## Value of the pressure for a chosen lattice parameter a in CoSi (P2_13)

Which pressure gives CoSi (P2_13) a lattice parameter a of 4.373 Å, within 0.003 Å? Runs with r2SCAN in GPAW settle the question. Calculations are available only at the following settings: 0, 4, 8 and 12 GPa.

The first run, at 0 GPa, gives 4.396 Å. It is known that pressure usually shortens the lattice parameters. As the value is too high, the search moves to 4 GPa and obtains 4.374 Å. This is within the tolerance, which ends the search after two runs.